### Band gap of BAs (zinc blende) as a function of isotropic strain

Target: band gap of BAs (zinc blende) equal to 1.13 eV (tolerance 0.01 eV). Varied: isotropic strain. Method: PBEsol, the unnamed code. The data set contains runs at -3.18, -0.49, 0, +0.54 and +1.55 % and at no other settings.

Starting value: 1.08 eV at 0 %.
The result is too low. A second point at +1.55 % is needed to establish the direction. It gives 1.13 eV.
This value meets the target within the tolerance, and the search is finished after two runs.